## Screening crystals of four elements for a target maximum atomic spin moment

My aim is a crystal among 8 crystals of four elements with a maximum atomic spin moment of 0.559 μB, give or take 0.020 μB. I run r2SCAN+D3(BJ)-ATM calculations in the unnamed plane-wave code for one candidate after another. Before choosing, I collected the volume per atom of each candidate from earlier calculations, as shown in the following table.

| candidate | volume per atom (Å³) |
|---|---|
| In2CuSnO6 (P-6m2) | 12.4 |
| Ba2LaRuO6 (P-1) | 15.6 |
| ReMo3Se3S5 (P3m1) | 19.1 |
| VW3Se2S6 (P3m1) | 18.7 |
| Sr2CaRu3O9 (P4/mmm) | 12.0 |
| HfTiV2O8 (Imm2) | 10.6 |
| ReW3Se3S5 (P3m1) | 19.2 |
| VWSeS3 (P3m1) | 18.5 |

I used a trend from earlier results for crystals of four elements. Those with a larger volume per atom mostly have a smaller maximum atomic spin moment.

1. First I calculated Sr2CaRu3O9, and the maximum atomic spin moment is 1.145 μB.
2. Above target, so the next candidate is VWSeS3, with a larger volume per atom of 18.5 Å³. It gives 0.888 μB.
3. The value is above the target. I therefore chose ReW3Se3S5, with its larger volume per atom of 19.2 Å³, and got 0.547 μB.

This is the crystal I was looking for, so the search ends after three runs.